Search among films that contain nitrogen for a wanted band gap

Among 10 films that contain nitrogen, one with a band gap of 2.84 eV to within 0.10 eV was sought. Candidates were calculated one at a time with LDA in CP2K.

Earlier calculations provide the mean nearest-neighbour distance of each candidate, as given in the table below.

| candidate | crystal structure | film | mean nearest-neighbour distance (Å) |
|---|---|---|---|
| Sc2AlN3(100) | C2/m | 4.6 Å | 1.97 |
| VMoN2(10-10) | P-3m1 | 9.6 Å | 2.01 |
| Ca2IN(11-20) | R-3m | 7.5 Å | 2.48 |
| V2CN(110) | P4/mmm | 4.1 Å | 1.95 |
| AlN(10-10) | wurtzite | 10.8 Å | 1.82 |
| RbC2N3(100) | – | 9 Å, N at the surface | 1.48 |
| GaIn2N3(100) | Cmc2_1 | 5.2 Å | 1.99 |
| Y2Sc3N5(001) | – | 11 Å, Y at the surface | 2.20 |
| AlGaInN3(100) | P2_1 | 9.8 Å | 1.89 |
| TiN(110) | rock salt | 6.0 Å | 1.99 |

Among films that contain nitrogen, a larger mean nearest-neighbour distance has mostly gone with a smaller band gap in earlier results, and the choice of candidates follows this trend.

1. For Y2Sc3N5(001), the first candidate, the result is 0.00 eV.
2. Below target. Next is AlGaInN3(100), chosen for its smaller mean nearest-neighbour distance (1.89 Å), with the result 1.40 eV.
3. A linear estimate from the last two results places the target near a mean nearest-neighbour distance of 1.57 Å, so RbC2N3(100), at 1.48 Å the closest among those left, is calculated next. It yields 4.34 eV.
4. As the value is above the target, AlN(10-10) is chosen next for its larger mean nearest-neighbour distance of 1.82 Å, and it gives 2.90 eV.

This crystal is therefore the one sought, and the search ends here.